Search over 8 crystals of three elements for a maximum zone-centre phonon frequency without LO shift of 869 cm⁻¹, within 9 cm⁻¹. One PET-OMAD-S calculation per candidate, run in UPET. The table lists the bulk modulus of each candidate, taken from earlier calculations.

| candidate | structure | bulk modulus (GPa) |
|---|---|---|
| CdSnAs2 | I-42d | 53.95 |
| LuAlP2 | P3m1 | 67.27 |
| Si2Ge3Sn | I-4m2 | 63.91 |
| LuMg6Hf | P-6m2 | 47.68 |
| MoSiO5 | Amm2 | 219.40 |
| LiBi6Se8 | R-3 | 36.68 |
| Al5As2P3 | I-4m2 | 76.81 |
| Al6AsP5 | Pm | 79.94 |

For crystals of three elements, earlier results link bulk modulus and maximum zone-centre phonon frequency without LO shift: where the bulk modulus is higher, the maximum zone-centre phonon frequency without LO shift is mostly higher as well. This sets the order of the search. Starting with Si2Ge3Sn: 376 cm⁻¹. The result is too low. Moving to a higher bulk modulus, Al6AsP5 at 79.94 GPa gives 432 cm⁻¹. A linear estimate puts the target at a bulk modulus of about 205.03 GPa. MoSiO5 comes nearest with 219.40 GPa and yields 863 cm⁻¹. This crystal meets the target within the tolerance. The search stops here.